**CoNiO2 (R-3m): setting the density of states near the Fermi level by changing the thickness of a film with (11-20) faces**

For CoNiO2 (R-3m), the thickness of a film with (11-20) faces is changed until the density of states near the Fermi level is 0.845 states/eV per atom, within 0.020 states/eV per atom. All runs are done with PBEsol in VASP. Only the values 4.2, 5.6, 7 and 8.3 Å can be sampled in the calculations.

The first run, at 8.3 Å, gives 0.725 states/eV per atom. Run one used the outermost setting, and the value came out too low. The remaining settings are all on one side. The search moved to 7 Å. This run gave 0.764 states/eV per atom. Not far enough yet. Continuing in the same direction, the run at 4.2 Å gives 1.034 states/eV per atom. The results at 4.2 Å and 7 Å bracket the target. A run at 5.6 Å, between them, gives 0.859 states/eV per atom. This meets the target of 0.845 states/eV per atom within the tolerance. The search ends.